At which thickness of a film with (100) faces does the mean nearest-neighbour distance of FeNi (C2/m) come to 2.484 Å, within 0.001 Å? Calculations with EAM in LAMMPS 22 Jul 2025 answer this. Runs are available only at the following settings: 4.1, 8.2, 12.3 and 16.4 Å.

The search starts at 12.3 Å, which gives 2.491 Å. That is too high. One run does not show which way to go, so a second run follows at 8.2 Å. It gives 2.485 Å. That falls within the tolerance, which completes the search in two runs.